# Setting the band gap of SiGeN2O (Cm) by variation of strain along [010] under uniaxial stress

The aim is to find the strain along [010] under uniaxial stress that brings the band gap of SiGeN2O (Cm) to 3.228 eV, within a tolerance of 0.010 eV. The calculations are carried out with PBE in GPAW. Calculations could be carried out only at the following settings: -1.5, 0, +1.5 and +3 %.

At 0 %, the result was 3.437 eV. The value exceeds the target, and one run alone does not indicate the direction. A second run at -1.5 % gave 3.505 eV. The result moved away from the target, so the setting was changed in the opposite direction, to +1.5 %. It gave 3.341 eV. A straight line through the last two runs reaches the target at about +3.6 %. The nearest available setting, +3 %, gave 3.225 eV. The target is thus met within the tolerance, and the search concludes.

All runs mentioned so far are summarised below, in the order they were made.

```
strain (%),band gap (eV)
0,3.437
-1.5,3.505
1.5,3.341
3,3.225
```